We looked for the pressure at which the density of CuSbSeO (R3m) comes to 6.593 g/cm³, give or take 0.030 g/cm³. All runs were done with PBEsol in GPAW. Runs exist for 0, 2, 4 and 8 GPa and for no other settings.

A first calculation at 0 GPa comes out at 6.440 g/cm³. So far the result is too low. We know that pressure raises the density, so the search moves to 2 GPa. That run gives 6.603 g/cm³. That is within the tolerance, so the search stops here.